The question is at which biaxial strain in the (001) plane the in-plane stress of Hf2TiNbN4 (Pmn2_1) reaches −14.2 GPa, within 1.0 GPa. Calculations with rSCAN in VASP answer it. Runs are possible only at the following settings: -2, -1, +1 and +2 %.

At +2 %, the first run gives 12.0 GPa. The last result was too high. It follows from physics that more stretching needs more tensile stress. The search accordingly proceeds to +1 %. The run gives 6.2 GPa. The last two results define a straight line. It meets the target near −2.5 %. The next run is at −2 %, the nearest available setting, and gives −14.0 GPa. This lies within the tolerance. The search ends after three runs.